**Which biaxial strain in the (010) plane gives Sr2SnS4 (Ama2) the wanted in-plane stress**

At which biaxial strain in the (010) plane does the in-plane stress of Sr2SnS4 (Ama2) reach −2.301 GPa, within 0.200 GPa? We answer this with PBEsol calculations in VASP. Only the settings -2.4, -1.2, +1.2 and +2.4 % are available for runs.

We start at +2.4 % and obtain 1.818 GPa. The value so far is too high. Since more stretching needs more tensile stress, the next run uses +1.2 %. It gives 0.964 GPa. A straight line through the last two points hits the target at about −3.4 %. At −2.4 %, the closest available, we obtain −2.275 GPa. The result lies within the tolerance, and the target of −2.301 GPa is met after three runs.